To find which of 9 films with (10-10) faces reaches a surface energy of 0.588 J/m² within 0.070 J/m², the candidates are calculated one after another with VASP 6.6.1 at the PBE level. Previous calculations have established the mean nearest-neighbour distance for each candidate, and the table that follows gathers these results.

| candidate | crystal structure | film | mean nearest-neighbour distance (Å) |
|---|---|---|---|
| MnTe(10-10) | NiAs type | 11.0 Å | 2.808 |
| FeTe(10-10) | NiAs type | 3.6 Å | 2.617 |
| Mg5Ge(10-10) | R32 | 7.8 Å | 2.833 |
| TaAl(10-10) | R-3m | 5.9 Å | 2.743 |
| FePd(10-10) | R-3m | 6.3 Å | 2.528 |
| TiMoN2(10-10) | P-3m1 | 7.4 Å | 2.083 |
| Mg3Te2Se(10-10) | P6_3mc | 3.9 Å | 2.630 |
| Hf2TiC3(10-10) | P-3m1 | 5.6 Å | 2.080 |
| NbN(10-10) | NiAs type | 7.7 Å | 2.156 |

Earlier results for films with (10-10) faces show that those with a larger mean nearest-neighbour distance mostly have a lower surface energy, and this trend guided the choice of candidates.

1. Beginning with TaAl(10-10), one obtains a surface energy of 1.932 J/m².
2. The value lies above the target, which points to a candidate whose mean nearest-neighbour distance is larger. For Mg5Ge(10-10), with 2.833 Å, the result is 0.552 J/m².

As this result meets the target within the tolerance, this crystal is the one being looked for, and the search was complete after two runs.